Calculations with LDA in PySCF are used to find which of 9 crystals that contain tellurium has an effective electron mass of 0.49 mₑ. Candidates are taken one by one, and a deviation of up to 0.01 mₑ is accepted. The structures come from an earlier relaxation with PBE+D3(BJ).

Known values of the minimum direct gap, from earlier calculations, are listed for each candidate below.

```
candidate   structure  minimum direct gap (eV)
HgPbTeSe          R3m                    0.838
CdPbTeSe          R3m                    0.923
MoTeSe            R3m                    1.332
Mo2TeSe3         P3m1                    1.155
MoTeSe         P6_3mc                    1.315
W2Mo2TeSe7       P3m1                    0.964
BiSbTe2S          R3m                    0.467
BiTeCl         P6_3mc                    1.051
Sb2TeSeS          R3m                    0.422
```

Previous results for crystals that contain tellurium suggest a link: a larger minimum direct gap mostly comes with a larger effective electron mass. The choice of candidates follows this.

The search starts with BiSbTe2S, which gives 0.37 mₑ. That is too low, so the next candidate has a larger minimum direct gap: CdPbTeSe, with 0.923 eV. It gives 0.37 mₑ. The value lies below the target, so the next candidate needs a larger minimum direct gap. BiTeCl, with 1.051 eV, gives 0.17 mₑ. Contrary to the rule of thumb, BiTeCl takes the value away from the target. So the minimum direct gap does not settle everything. The search proceeds. Since the value is too low, MoTeSe (P6_3mc) is chosen next for its larger minimum direct gap, 1.315 eV. It gives 0.49 mₑ. The result meets the target value 0.49 mₑ. This crystal is the one sought, found after four runs.